# Formation energy among crystals that contain niobium

Out of 11 crystals that contain niobium, which one has a formation energy of −0.80 eV/atom (within 0.06 eV/atom)? To find out, we calculated the formation energy for the candidates one after the other, using PBE in SIESTA 5.4.2.

We start from the mean nearest-neighbour distances of the candidates, which were calculated before:

| candidate | structure | mean nearest-neighbour distance (Å) |
|---|---|---|
| TiNbAl5Mo | P4/mmm | 2.7818 |
| TaNb4C2N3 | Pm | 2.2400 |
| TaNbAsP | Imm2 | 2.5660 |
| NbNiWSi6 | I4mm | 2.4794 |
| TiNbAl3Co | Amm2 | 2.6907 |
| Hf2TiNbO8 | P-1 | 2.0300 |
| NbW3 | Cu3Au type | 2.8863 |
| Nb2VSn | Ama2 | 2.6748 |
| NbCu5 | R-3c | 2.5725 |
| Ti2NbCN2 | Imm2 | 2.1341 |
| Ta2NbCrP4 | Pmn2_1 | 2.4638 |

Among crystals that contain niobium, earlier results show that a higher formation energy is mostly found where the mean nearest-neighbour distance is larger. This guided our choice. We started with TiNbAl5Mo, which gives −0.27 eV/atom. The result is too high. Nb2VSn, with a mean nearest-neighbour distance of 2.6748 Å, is a candidate with a smaller mean nearest-neighbour distance, and it gives −0.09 eV/atom. Against our rule of thumb, Nb2VSn ends up further from the target. This shows that the mean nearest-neighbour distance is not the only thing that counts, so we continued the search. To bring the value down, the search moves to a smaller mean nearest-neighbour distance and takes NbNiWSi6 (2.4794 Å), which gives −0.31 eV/atom. Following a straight line through the last two points, the target should be at a mean nearest-neighbour distance of roughly 2.0442 Å. Hf2TiNbO8 (2.0300 Å) is the closest remaining candidate, and it gives −3.16 eV/atom. Drawing a straight line through the two latest results, we expect the target near a mean nearest-neighbour distance of 2.4021 Å. The closest remaining candidate is Ta2NbCrP4 at 2.4638 Å, which gives −0.80 eV/atom. This crystal fits the target of −0.80 eV/atom, and the search ends after five runs.